At which share of P replaced by As does the mean nearest-neighbour distance of In4SbP3 (P-43m) reach 2.639 Å, within 0.004 Å? We answer this with r2SCAN calculations in VASP. The available settings are 0, 33.3, 66.7 and 100 %, and no others can be used for a run.

Our first calculation is at 33.3 %. It gives 2.623 Å.

The result falls short of the target. To see which way to go, we make a second run at 66.7 %, giving 2.637 Å. This matches the target of 2.639 Å within the tolerance, so the search stops after two runs.